Among 10 crystals of two elements, which one has a transverse speed of sound of 1.947 km/s, within 0.080 km/s? To answer this, we calculate the transverse speed of sound with PET-OMat-S in UPET, one candidate after another. The mean nearest-neighbour distance of each candidate is known from earlier calculations. The values are listed below.

```
candidate   structure  mean nearest-neighbour distance (Å)
Pt3Sn      Cu3Au type                                 2.87
MnSb4            C2/m                                 2.60
AlPd7           Fm-3m                                 2.77
Ge3C             P2/m                                 2.04
Co2Ni3           Immm                                 2.46
Ag4Pt            R-3m                                 2.87
Ru3Ge      Cu3Au type                                 2.72
NiRh5           P-6m2                                 2.64
SnC            P6_3mc                                 2.20
SiO2             Pbcn                                 1.78
```

Earlier results suggest a rule that holds for crystals of two elements. Where the mean nearest-neighbour distance is larger, the transverse speed of sound is mostly lower. We follow this rule in choosing candidates.

1. The starting candidate is MnSb4. The value obtained is 2.133 km/s.
2. This is too high. The next candidate should have a larger mean nearest-neighbour distance. We take NiRh5, with a mean nearest-neighbour distance of 2.64 Å. It gives 2.685 km/s.
3. The rule of thumb fails for NiRh5. Its result lies further from the target. So the mean nearest-neighbour distance is only a partial guide, and the search continues. Since the result is too high, the next candidate has a larger mean nearest-neighbour distance. This is AlPd7, at 2.77 Å, and it gives 1.981 km/s.

The search is complete after three runs. This is the crystal sought.